At what pressure does the basal-plane phonon-limited resistivity at 300 K of Mg (hcp) reach 3.15 μΩ cm, within 0.05 μΩ cm? Calculations with PBEsol in the unnamed plane-wave code answer the question. The calculations could be run only at 0, 2, 4, 6 and 8 GPa.

At 0 GPa, the first calculation yields 4.00 μΩ cm.

The first run sat at one end of the range of settings, and its result came out too high. That leaves settings on one side only. The next run, at 4 GPa, gives 3.32 μΩ cm.

Right direction, not far enough. The search continues at 6 GPa, which yields 3.13 μΩ cm.

It lies within the tolerance of the target. No further run is needed.

By interpolation, the value would hit 3.15 μΩ cm exactly at roughly 5.79 GPa.